Goal: find the pressure at which Al2Au (antifluorite) has a change in volume per atom of -6.237 %, within 0.300 %. We use r2SCAN calculations in the unnamed code. Values are available at 2.5, 5, 7.5 and 10 GPa. Other settings have no entries.

Run 1 is at 7.5 GPa. The result is -5.415 %.

The result is above the target. A second run at 5 GPa shows the direction. It gives -3.788 %.

The last step went the wrong way. The next run is at 10 GPa, on the other side. It gives -6.905 %.

The search ends without a match. The target, -6.237 %, falls between the results for 7.5 GPa and 10 GPa. These are neighbouring settings, but neither is close enough. 10 GPa comes closest, at -6.905 %. Linear interpolation puts the target near 8.9 GPa.